### Density of ZrPCl (P-4m2) as a function of pressure

This part of the data set records a search for the pressure that brings the density of ZrPCl (P-4m2) to 4.347 g/cm³, to within 0.004 g/cm³, using calculations with LDA in Quantum ESPRESSO 7.5. The settings available for runs are 0, 0.5, 1 and 2 GPa, and each run uses exactly one of them.

The search begins at 0.5 GPa, where the result is 4.323 g/cm³. The value so far was too low, and since pressure raises the density, the search moved to 1 GPa, which gave 4.346 g/cm³. This meets the target of 4.347 g/cm³ within the tolerance, and the search stopped after two runs in total.